We want the pressure at which VPt (Pmma) has a lattice parameter a of 4.341 Å. A deviation of up to 0.003 Å is acceptable. The calculations use PET-OMAD-S in UPET 0.3.1. Runs are available only at 0, 2.5, 5 and 10 GPa.

We begin at 2.5 GPa. The result is 4.336 Å.

So far the value is too low. We know that pressure usually shortens the lattice parameters. The search therefore moves to 0 GPa. The result is 4.350 Å. Consider the neighbours 0 GPa and 2.5 GPa. One result lies below 4.341 Å, the other above. Both lie outside the tolerance. The closer of the two is 2.5 GPa, at 4.336 Å. Drawing a straight line between them gives about 1.6 GPa for the target.